We looked for a crystal with a density of states at the Fermi level of 0.148 states/eV per atom, give or take 0.030 states/eV per atom, among 13 crystals that contain copper. Candidates were calculated one by one with PBEsol in FLEUR MaX-R8.1. The structures used here come from an earlier relaxation with PBE. The table below gives the known mean atomic mass of each candidate.

```
candidate                  mean atomic mass (u)
GaCu7 (P2/m)                              64.32
CoCu5Sn2 (Pmm2)                           76.76
CuSn (NiAs type)                          91.13
CaCuO2 (P4/mmm)                           33.91
AlInFe2Cu2 (P-6m2)                        63.43
ZrTaCu2 (Pmma)                            99.82
CuSbS2 (C2/m)                             62.36
AlCu7 (P2/m)                              58.98
ZnCu7 (P2/m)                              63.78
Cu3Au3Sn2 (Pm)                           127.37
ZnCuH3 (cubic perovskite)                 26.39
ZrHfCu2 (Pmma)                            99.20
ZrTiCu2 (Pmma)                            66.55
```

In earlier results for crystals that contain copper, the ones with a higher mean atomic mass have mostly had a higher density of states at the Fermi level too. We use this to pick the next candidate.

1. First up is CoCu5Sn2. Its density of states at the Fermi level comes out at 0.563 states/eV per atom.
2. The result is above the target, so the next candidate should have a lower mean atomic mass. CaCuO2, with 33.91 u, comes out at 0.178 states/eV per atom.

This crystal is the one we were after, and the search ends.